Finding the strain along [111] under uniaxial stress that gives SiO2 (Fd-3m) a chosen transverse strain

The question here is at which strain along [111] under uniaxial stress the transverse strain of SiO2 (Fd-3m) reaches 0.4 %, to within 0.1 %. We answer it with PET-OMAD-S+D3(BJ) calculations in UPET. Only a fixed set of settings is available for the runs, namely -2.4, -1.2, +1.2 and +2.4 %.

The first run, at +1.2 %, gives -0.3 %. The result so far is too low. Since a crystal that is stretched in one direction usually shrinks across it, the next setting should lie on the side that corrects this, so we ran -2.4 %, which gave 0.7 %. From a linear estimate based on the last two runs, about -1.3 % should reach the target. The closest setting available is -1.2 %, giving 0.3 %. This result meets the target within the tolerance, so we stopped the search at this point.